## Finding a crystal with a target density among crystals of space group Immm that contain boron

I looked for a crystal among 10 crystals of space group Immm that contain boron whose density is 9.779 g/cm³ to within 0.300 g/cm³, computing one at a time with PET-OMat-S in UPET. Known mean atomic mass of each candidate:

```
candidate  mean atomic mass (u)
HfTaB4                       67
NiW2B2                       90
ZrNbB4                       38
CrB4                         19
MoB4                         28
MgScB4                       19
Fe2MoB4                      36
WB4                          45
Fe2WB4                       48
Mn2WB4                       48
```

Going by past results for crystals of space group Immm that contain boron, those with a higher mean atomic mass mostly show a higher density, and the candidate is chosen accordingly.

The first candidate is WB4, with a density of 8.780 g/cm³.

Too low. A higher mean atomic mass should help, so the next candidate is Fe2WB4, with a mean atomic mass of 48 u. It gives 9.664 g/cm³.

So this one matches 9.779 g/cm³, and the search ends here.